**Search among crystals of space group P6_3/mmc for a given transverse speed of sound**

The search is for a crystal among 14 crystals of space group P6_3/mmc whose transverse speed of sound is 5.834 km/s within 0.200 km/s. Calculations with PET-OMat-S in UPET are done for one candidate at a time. For each candidate, volume per atom is already known from earlier calculations and is listed here:

| candidate | volume per atom (Å³) |
|---|---|
| CeAl3NiPd | 17.27 |
| Mg2PtSn | 19.91 |
| CsNiCl3 | 27.74 |
| GaInO3 | 12.01 |
| AlW3C2 | 12.51 |
| AlN | 9.92 |
| Li2S | 15.70 |
| CaLi2 | 27.66 |
| V3AlC2 | 11.08 |
| Ti3CrC2 | 12.09 |
| TiAs | 17.46 |
| HfCu3 | 14.56 |
| Li9Si4 | 14.88 |
| Au | 17.96 |

Among crystals of space group P6_3/mmc, transverse speed of sound mostly falls as volume per atom rises according to earlier results. This trend was used to pick the next candidate.

A first calculation for TiAs yields 3.424 km/s. As the result is below the target, AlN was chosen next for its smaller volume per atom (9.92 Å³). This gives 5.897 km/s. This is therefore the crystal that was being looked for, with the target of 5.834 km/s met within tolerance.